This section seeks the shear strain between [0001] and [1-100] for which Ba3ZrTi2O9 (P-3m1) attains a minimum direct gap of 2.216 eV, allowing a deviation of 0.005 eV. The minimum direct gap is calculated with PBEsol using Quantum ESPRESSO 7.5. Runs were possible at 0, +1.5, +3 and +4.5 % only, and the discussion below is confined to these settings.

Beginning at 0 %, the first run returns 2.288 eV. With the initial run placed at the end of the range and its result lying above the target, every remaining candidate setting lies on a single side. Of these, +3 % is taken next, and it gives 2.218 eV. The deviation from the target is within the tolerance. The search is accordingly complete after two runs.